The question was which pressure brings the volume per atom of ScAl3 (Cu3Au type) to 15.4 Å³, give or take 0.1 Å³. I answered it with r2SCAN runs in GPAW. We can only run it at 0, 4, 8 and 12 GPa.

First I tried 0 GPa. The result was 17.1 Å³. The value so far is too high. We know that pressure lowers the volume per atom. So I tried 8 GPa next. It gives 15.9 Å³. From the last two runs, a linear estimate gives roughly 11.3 GPa. So I ran 12 GPa, the nearest setting. That gave 15.4 Å³. So 12 GPa does it, with 15.4 Å³. In total I needed three runs.

This table sums up the runs above, in order.

```
pressure (GPa)  volume per atom (Å³)
0                               17.1
8                               15.9
12                              15.4
```